Matching a wanted band gap within crystals of space group P3m1

We search 13 crystals of space group P3m1 for a band gap of 0.803 eV, within 0.090 eV, running HSE03 in VASP on a single candidate at each step. A relaxation with PBEsol precedes these calculations and supplies the crystal structures.

For all candidates, the mean atomic mass is available beforehand, as listed below.

| candidate | mean atomic mass (u) |
|---|---|
| ZnCd2Se3 | 88 |
| Zn2Cd2SeS3 | 66 |
| ZnCd2S3 | 64 |
| Al2InSb2As | 81 |
| Ga2BSb3 | 86 |
| ScAlN2 | 25 |
| GaAuAsP | 93 |
| Cd8Se3S5 | 81 |
| Si5SnC6 | 28 |
| MgZnPbS3 | 66 |
| InAlSb2 | 96 |
| Si5Ge | 36 |
| In3SbAsP | 95 |

The choice follows a trend in earlier results for crystals of space group P3m1: where the mean atomic mass is higher, the band gap is mostly smaller. The first candidate is ZnCd2S3, with a band gap of 2.155 eV. This is too high, so the next candidate has a higher mean atomic mass: In3SbAsP, at 95 u. It gives 0.000 eV. Since the value is too low, the next choice is Al2InSb2As, with a lower mean atomic mass of 81 u. The calculation returns 0.836 eV. This crystal is the one the search looks for, so the search ends here.